### Finding the biaxial strain in the (001) plane that gives Al2GaInN4 (Cm) a chosen mean nearest-neighbour distance

Our target is a mean nearest-neighbour distance of 1.9372 Å for Al2GaInN4 (Cm), within 0.0010 Å. We vary the biaxial strain in the (001) plane and calculate each setting with PBE in Quantum ESPRESSO. The answer has to come from a fixed set of settings, because runs are possible only at -1.6, -0.8, 0, +0.8 and +1.6 %.

At 0 %, our first run yields 1.9442 Å.

The last value is too high, and stretching a crystal usually moves its atoms apart. So we step to -0.8 %, where the calculation returns 1.9377 Å.

The result matches 1.9372 Å within the tolerance, which ends the search.